Calculations with HSE06@PBE in GPAW 26.7.0 were used to establish the thickness of a film with (10-10) faces at which InP (wurtzite) attained a minimum direct gap of 1.90 eV, with a tolerance of 0.04 eV. All crystal structures had been relaxed with LDA before these calculations. The grid of settings comprised 3.6, 7.1, 10.7 and 14.3 Å only.

A first calculation was made at 14.3 Å and gave 1.71 eV.

The starting run was made at the end of the available range, and its value was too low. Only settings on one side were left, and 7.1 Å was tried next. It gave 1.90 eV. The result met the target of 1.90 eV within the tolerance, so no further runs were made.